At which biaxial strain in the (001) plane does the volume per atom of ScAlInN3 (I4mm) reach 11.20 Å³, within 0.01 Å³? Calculations with PET-OMat-S in UPET are used to find out. Runs can be done only at 0, +0.5, +1 and +1.5 %, and at no other settings.

First up is +1 %, giving 11.31 Å³. So far the result is too high, and stretching a crystal usually gives it more volume. That points to 0 %, and the run there gives 11.20 Å³. This is close enough to 11.20 Å³, and the search ends.